## Searching among crystals of four elements for a crystal with a prescribed longitudinal speed of sound

The aim of this numerical experiment is to find, among 11 crystals of four elements, one whose longitudinal speed of sound is 6.2 km/s within 0.1 km/s. The longitudinal speed of sound is calculated with SevenNet-l3i5 in SevenNet 0.13.0, one candidate at a time.

The starting point is the volume per atom of the candidates, taken from earlier calculations and given in the following table.

| candidate | structure | volume per atom (Å³) |
|---|---|---|
| La3TiAl2O9 | P4/mmm | 11.6 |
| TaNb3Sb2As2 | Pmm2 | 19.8 |
| ZrHfNbN3 | I4mm | 11.7 |
| BaNaVF6 | P312 | 17.3 |
| AlIn2P2N | Imm2 | 20.0 |
| Ti3Co3Si2Ge | P-62m | 13.2 |
| Sr2ZrHfO6 | P4mm | 14.6 |
| Y3Sc2AlN6 | P2/m | 12.7 |
| SrTiGaIr | F-43m | 17.8 |
| Th2AsPTe2 | P-4m2 | 27.0 |
| TiZn2GeO6 | R3 | 10.3 |

The choice of candidate follows a trend seen in earlier results for crystals of four elements: where the volume per atom is larger, the longitudinal speed of sound is mostly lower. As the first candidate we take TaNb3Sb2As2. Its longitudinal speed of sound comes out at 4.9 km/s. Because the last result is too low, we move to Sr2ZrHfO6, whose volume per atom of 14.6 Å³ is smaller. The calculation yields 6.1 km/s. With this value inside the tolerance, the crystal sought has been found, and the search ends after two runs.